For Ba3ZrTi2O9 (Pmm2), we look for the strain along [001] under uniaxial stress at which the density comes to 5.94 g/cm³, allowing 0.01 g/cm³ either way. We use r2SCAN in VASP for each calculation. We can only run the calculations at the following settings: -2, -1, 0, +1 and +2 %. Values in between are not available.

The calculation at 0 % comes first and gives 6.01 g/cm³. Our result is too high, so we need to move the setting. We know that stretching a crystal usually lowers its density. That points us to +1 %, which gives 5.98 g/cm³. A straight line through the last two runs reaches the target at about +2.3 %. The nearest setting available is +2 %, and it gives 5.94 g/cm³. The run at +2 % gives 5.94 g/cm³, which meets the target. We can stop here, after three runs.

Here are all the runs from this walkthrough, shown in the order we ran them.

```
strain (%)	density (g/cm³)
0	6.01
1	5.98
2	5.94
```